The aim is to find which of 14 crystals of two elements has a density of 5.6 g/cm³, within 0.4 g/cm³. The density is calculated for one candidate at a time, with MACE-MPA-0 in MACE.

The table below gives the known mean atomic mass for every candidate.

| candidate | structure | mean atomic mass (u) |
|---|---|---|
| NiHg | P4/mmm | 129.6 |
| GdMg | CsCl type | 90.8 |
| ZnAl2 | CdI2 type | 39.8 |
| YOs2 | P6_3/mmc | 156.5 |
| TiAu | P-3m1 | 122.4 |
| Co2Ru | I4/mcm | 73.0 |
| SnO2 | Cc | 50.2 |
| CaH2 | rutile | 14.0 |
| TaRh3 | Cu3Au type | 122.4 |
| Mo2C | Pnnm | 68.0 |
| MoB2 | P6_3/mmc | 39.2 |
| YCo3 | R-3m | 66.4 |
| CrRe2 | P-3m1 | 141.5 |
| Al3Cu4 | R-3m | 47.9 |

For crystals of two elements, earlier results link mean atomic mass and density. Those with a higher mean atomic mass mostly have a higher density. This relation guides the choice. The search starts with CaH2, which gives 1.5 g/cm³. Since the result is too low, Al3Cu4 is chosen next for its higher mean atomic mass of 47.9 u. It yields 5.8 g/cm³. With this result, the target of 5.6 g/cm³ is met within the tolerance. The crystal sought has thus been found.